### Screening crystals that contain gold by density

We have 12 crystals that contain gold and want one whose density is 11.15 g/cm³, give or take 0.10 g/cm³. We calculate the density for one candidate after another with LDA in VASP 6.6.1.

For each candidate, the mean atomic mass is already known. Here it is:

| candidate | mean atomic mass (u) |
|---|---|
| InNi2Au (F-43m) | 107.29 |
| AlGaAu2O4 (R-3m) | 69.33 |
| HfAu (CsCl type) | 187.73 |
| Ga3Au2Ir2Sn3 (Pm) | 134.37 |
| CuAuO (Cmme) | 92.17 |
| SrAu4P2 (R-3m) | 133.92 |
| YAuS2O8 (Amm2) | 39.83 |
| In3Au2 (P-3m1) | 147.68 |
| Cu3Ag2AuSn2 (Pm) | 105.10 |
| AlAu2Sn (P-6m2) | 134.91 |
| ZnAu2SnO4 (P-3m1) | 80.25 |
| Ca2Au2Pb (P4/mbm) | 136.26 |

Among crystals that contain gold, a higher mean atomic mass mostly goes with a higher density, judging by earlier results. That guides our choice here. The first candidate is Ga3Au2Ir2Sn3, which gives 11.74 g/cm³. The result is above the target, so we go for a lower mean atomic mass. With SrAu4P2, at 133.92 u, we get 11.83 g/cm³. The rule of thumb fails for SrAu4P2, whose result moves away from the target. We note that mean atomic mass isn't all that counts and keep going. Since we're above the target, we try InNi2Au, with its lower mean atomic mass of 107.29 u. It gives 12.67 g/cm³. For InNi2Au, the value drifts away from the target, which tells us mean atomic mass is not the only thing that counts. We carry on with the search. Since we're above the target, we try ZnAu2SnO4, with its lower mean atomic mass of 80.25 u. It gives 9.91 g/cm³. The linear estimate from our last two results points to a mean atomic mass of about 92.40 u. We take CuAuO, nearest at 92.17 u, and get 10.68 g/cm³. Fitting a straight line to the last two results, we land at a mean atomic mass of roughly 99.45 u. Among those left, Cu3Ag2AuSn2 is closest with 105.10 u, and it gives 11.15 g/cm³. So this is the crystal we are looking for, and we stop after six runs.